Calculations with r2SCAN in GPAW 26.7.0 were run for SrGa2 (P6/mmm) to find the strain along [1-100] under uniaxial stress giving a mean nearest-neighbour distance of 2.740 Å, within 0.004 Å. Runs were limited to -4.5, -3, -1.5 and 0 %, and the answer was sought among these settings only.

We started at 0 %, which gave 2.816 Å.

The result was too high, and it is known that stretching a crystal usually moves its atoms apart. The search therefore moved to -3 %, which gave 2.763 Å.

A straight line through the last two runs reached the target at about -4.3 %. The nearest available setting was -4.5 %, which gave 2.738 Å.

The value fell within the tolerance around the target of 2.740 Å, which ended the search.